We searched for the biaxial strain in the (001) plane that gave GaP (zinc blende) a mean nearest-neighbour distance of 2.3540 Å, within 0.0020 Å. The calculations used PBEsol in Quantum ESPRESSO 7.5. Runs were possible only at -2.4, -1.2, 0, +1.2 and +2.4 %.

The search began at +1.2 %, which gave 2.3646 Å. We had a value that was too high. The physics was clear: stretching a crystal usually moves its atoms apart. So 0 % came next. Its result was 2.3547 Å. The target was 2.3540 Å, and this result fell within the tolerance. The search ended.